**Searching crystals that contain arsenic for the desired Young's modulus**

The aim here is to find which of 14 crystals that contain arsenic has a Young's modulus of 38.76 GPa within 3.00 GPa, calculating the Young's modulus with PET-MAD-S 1.6 in UPET 0.3.1 for one candidate at a time.

The table below lists the mean nearest-neighbour distance of each candidate, as known from earlier calculations.

```json
[
  {"candidate": "HfTl2As2S6", "structure": "P-3", "mean nearest-neighbour distance (Å)": 2.4596},
  {"candidate": "In4Sb2AsP", "structure": "P222", "mean nearest-neighbour distance (Å)": 2.6711},
  {"candidate": "Ga5SbAsP3", "structure": "R3m", "mean nearest-neighbour distance (Å)": 2.4002},
  {"candidate": "Cd2AsCl", "structure": "R3m", "mean nearest-neighbour distance (Å)": 2.6032},
  {"candidate": "VCdAsO6", "structure": "P-1", "mean nearest-neighbour distance (Å)": 1.7723},
  {"candidate": "NaHgAsS3", "structure": "Cc", "mean nearest-neighbour distance (Å)": 2.3863},
  {"candidate": "GaIn5Sb3As3", "structure": "Pm", "mean nearest-neighbour distance (Å)": 2.6514},
  {"candidate": "Zn2AsI", "structure": "P3m1", "mean nearest-neighbour distance (Å)": 2.4755},
  {"candidate": "InAs", "structure": "NiAs type", "mean nearest-neighbour distance (Å)": 2.8579},
  {"candidate": "CaCuAs", "structure": "I4_1md", "mean nearest-neighbour distance (Å)": 2.6321},
  {"candidate": "CsHg4As3", "structure": "P4/mmm", "mean nearest-neighbour distance (Å)": 2.8957},
  {"candidate": "SrPd2AsP", "structure": "I4mm", "mean nearest-neighbour distance (Å)": 2.5941},
  {"candidate": "Al5GaAs6", "structure": "P31m", "mean nearest-neighbour distance (Å)": 2.4572},
  {"candidate": "AlBSbAs", "structure": "P1", "mean nearest-neighbour distance (Å)": 2.2455}
]
```

Earlier results for crystals that contain arsenic show that those with a larger mean nearest-neighbour distance mostly have a lower Young's modulus, and this guided the choice of candidates.

The first calculation, for Zn2AsI, gives a Young's modulus of 42.71 GPa.

To bring the value down, the search moves to a larger mean nearest-neighbour distance and takes SrPd2AsP (2.5941 Å), which gives 101.76 GPa.

Contrary to the rule of thumb, SrPd2AsP takes the value further from the target, which shows that the mean nearest-neighbour distance does not decide everything, and the search continues. Being too high, the result leads to CsHg4As3, a candidate with a larger mean nearest-neighbour distance of 2.8957 Å. Its calculation gives 25.15 GPa.

From a straight line through the last two results, the target should lie at a mean nearest-neighbour distance of about 2.8421 Å. Among the remaining crystals, InAs, at 2.8579 Å, is closest and gives 39.54 GPa.

This crystal meets the target within the tolerance and ends the search.